Among 9 point defects in crystals that contain indium, one with a maximum gap near the Fermi level of 1.9 eV within 0.1 eV is sought. r2SCAN calculations in the unnamed plane-wave code treat one candidate at a time.

The following values of change in volume per atom come from earlier calculations on the candidates.

```
candidate  crystal structure                      defect  change in volume (%)
AlGaInSb3                 Cm  Se-doped, cell of 36 atoms                  0.13
InSb             zinc blende  Mo-doped, cell of 32 atoms                 -0.97
InP              zinc blende  Lu-doped, cell of 32 atoms                  0.87
La2ScInO6             P2_1/c  Pb-doped, cell of 40 atoms                  1.98
KInP2S7                   C2  Ge-doped, cell of 33 atoms                  0.99
InAgS2                 I-42d  Pb-doped, cell of 32 atoms                  1.46
GaIn2AsP2                 Cm  Pb-doped, cell of 36 atoms                  1.38
LiInSe2             I4_1/amd  Cl-doped, cell of 32 atoms                 -0.59
Ga7InP8                I-4m2  Se-doped, cell of 32 atoms                  1.45
```

The candidates are point defects in crystals that contain indium. Earlier results for point defects in crystals that contain indium indicate that a larger change in volume per atom mostly comes with a larger maximum gap near the Fermi level, and this guides which candidate is tried.

Se-doped AlGaInSb3 comes first and gives 0.5 eV.

Too low: the search moves to a larger change in volume per atom, choosing Pb-doped La2ScInO6 (1.98 %). The result is 1.9 eV.

This crystal is the one that was looked for. No further candidates are checked.